We searched for the share of In replaced by Ga at which Y2Sc2In3N7 (Imm2) had a density of 6.21 g/cm³, allowing a deviation of 0.03 g/cm³. All runs used PBEsol in the unnamed plane-wave code. We could only run calculations at 0, 33.3, 66.7 and 100 %, so we limited the search to these settings.

We started at 100 % and got 5.97 g/cm³.

We had started at one end of the range, and the result there was already too low. Because no setting lay further out on that side, the search could only continue in the other direction. The next run used 66.7 % and returned 6.21 g/cm³.

Since this was close enough to the target of 6.21 g/cm³, no further runs were needed.